We want to find the share of Pd replaced by Au at which the lattice parameter a of Pd (fcc) reaches 3.920 Å, within 0.010 Å. To answer this, we run calculations with rev-vdW-DF2 in Quantum ESPRESSO. The calculations are possible at 0, 25, 50, 75 and 100 % and at no other setting.

The first run, at 100 %, gives 4.124 Å. I start at one end of the range, and the result is too high. This leaves settings on one side only. With 75 %, the value becomes 4.069 Å. The last two runs suggest, by a straight line, that the target lies at about 7 %. We therefore run at 0 %, the closest available choice, and get 3.917 Å. Since the value is within the tolerance, the search ends.

To keep track of the steps, the table below sets out every run in the order in which it happens.

```
share replaced (%)  a (Å)
100                 4.124
75                  4.069
0                   3.917
```